Biaxial strain in the (001) plane required for a target density in ZrHf4Pb5O15 (Cmm2)

This memo describes a search for the biaxial strain in the (001) plane at which ZrHf4Pb5O15 (Cmm2) has a density of 9.49 g/cm³, within 0.01 g/cm³. Each run is a calculation with MACE-MPA-0 in MACE. The available settings are limited to -1, 0, +1 and +2 %, and no runs are possible between or beyond them.

A first run at 0 % gives 9.40 g/cm³. So far the result is too low. It is known that stretching a crystal usually lowers its density, and this points to -1 % as the next setting. That run gives 9.49 g/cm³. This meets the tolerance, and no further runs are needed.